## Locating a required estimated Vickers hardness among crystals that contain arsenic

This experiment searches 11 crystals that contain arsenic for an estimated Vickers hardness of 6.0 GPa, with a tolerance of 0.1 GPa. The estimated Vickers hardness of each candidate is obtained separately with MACE-MPA-0+D3(BJ) in MACE.

The candidates and their volume per atom, as obtained in earlier calculations, are set out below.

```
candidate           volume per atom (Å³)
GaAlAs2 (Pmn2_1)                   22.81
GaIn3As2P2 (Amm2)                  25.80
GaAs (zinc blende)                 22.84
Al4As2PN (I-4)                     18.19
Ga4SbAs2P (P3m1)                   23.66
Ga5InAs6 (P3m1)                    23.88
AlGa2AsP2 (P3m1)                   21.03
AlGa5As6 (C222)                    22.84
GaAs (wurtzite)                    22.94
Al2GaB2As5 (Imm2)                  18.72
Al4SbAsP2 (P-42m)                  22.59
```

Among crystals that contain arsenic, earlier calculations indicate that a larger volume per atom usually goes with a lower estimated Vickers hardness, and the search is guided accordingly.

First to be calculated is Ga5InAs6, with 4.6 GPa.

Since the value lies below the target, Al2GaB2As5 is chosen for its smaller volume per atom of 18.72 Å³. Its result is 5.9 GPa.

This crystal is therefore the one sought, and no further candidates are examined.